# Which thickness of a film with (10-10) faces gives InN (wurtzite) the minimum direct gap we want

We want the thickness of a film with (10-10) faces at which InN (wurtzite) has a minimum direct gap of 0.31 eV, give or take 0.03 eV. I used PBE in SIESTA 5.4.2 to find it. The geometries come from an earlier relaxation with PBEsol. That is not the method behind the values here. Any run would have to use one of 6.1, 9.2, 12.3 and 15.3 Å.

I started at 15.3 Å. That gives 0.25 eV. My first run sat at the very end of the available settings. Its value came out too low. So the search can only move in one direction. I ran 9.2 Å next. The result is 0.46 eV. Since the target falls between 9.2 Å and 15.3 Å, I tried 12.3 Å. That gives 0.32 eV. That is within the tolerance, so the search stops here.